Finding the biaxial strain in the (10-10) plane that gives MgZnSeS (R3m) a target strain normal to the plane

For MgZnSeS (R3m), I searched for the biaxial strain in the (10-10) plane that brings the strain normal to the plane to 1.0 % ± 0.2 %. All runs used PBEsol in GPAW 26.7.0. In this setup, runs are possible only at -2, -1, +1 and +2 %.

I began with a run at +1 %, which gave -0.9 %. The last value was too low. Because a crystal that is stretched in a plane usually gets thinner across it, I chose -2 % for the next run, and it gave 1.9 %. The linear estimate from the two latest runs is -1.0 %. Taking the nearest setting, -1 %, I obtained 1.0 %. The result lies within the tolerance of the target, so no further runs are needed.